**Strain along [001] under uniaxial stress as a route to a target uniaxial stress in LiFeP (P4/nmm)**

The question is at which strain along [001] under uniaxial stress the uniaxial stress of LiFeP (P4/nmm) reaches -1.482 GPa, within 0.300 GPa. Calculations with r2SCAN in the unnamed plane-wave code answer it. Calculations are available only at -3, -1.5, +1.5 and +3 %, so the answer must be chosen from these settings.

Starting at -3 % gives -3.382 GPa. The value so far is too low. Since more stretching needs more tensile stress, the next run uses -1.5 %, which gives -1.612 GPa. With this result inside the tolerance, the search stops.